The task is to find the share of Y replaced by La at which YAs (rock salt) has a Debye temperature of 295 K, to within 4 K. The answer is sought through PBEsol calculations in VASP 6.6.1. Runs can be performed only at 0, 25, 75 and 100 %.

The initial run is made at 100 % and gives 280 K. The search began at the end of the range. That first value was too low. So the remaining settings all lie on one side. Next comes 25 %, which gives 331 K. Linear estimation from the last two runs suggests 78 %. Taking the nearest available setting, 75 %, one obtains 294 K. That result lies within the tolerance, and the search is complete.